At which thickness of a hydrogen-capped film with (111) faces does the band gap of C (diamond) come to 2.72 eV, within 0.01 eV? This is answered with calculations using PBEsol in VASP. At settings other than 6.2, 10.3, 14.4 and 18.5 Å, no runs could be done.

At 10.3 Å, the first calculation gives 2.81 eV.

This lies above the target. To find out which way to go, a second run is made at 18.5 Å, and it gives 2.66 eV.

The target lies between the results at 10.3 Å and 18.5 Å, so the next run is at 14.4 Å, between them. It gives 2.72 eV.

The target is reached at 14.4 Å, where the value is 2.72 eV. The search took three runs.